### Setting biaxial strain in the (0001) plane so that GaAlN2 (P3m1) has the wanted volume per atom

Which biaxial strain in the (0001) plane gives GaAlN2 (P3m1) a volume per atom of 11.20 Å³, within 0.03 Å³? Each run is a PBEsol calculation in Quantum ESPRESSO 7.5. Only the settings 0, +1, +2 and +3 % are open for runs.

Starting at 0 %, the result is 10.94 Å³. So far the result is too low. Because stretching a crystal usually gives it more volume, the search moves to +2 %. The result there is 11.27 Å³. Bracketed by 0 % and +2 %. Next run at +1 %, between them, gives 11.11 Å³. No setting meets the tolerance. The target of 11.20 Å³ lies between the results for +1 % and +2 %, two neighbouring settings, but neither is close enough. The closer one is +2 %, at 11.27 Å³. A straight line between the two results reaches 11.20 Å³ at about +1.6 %.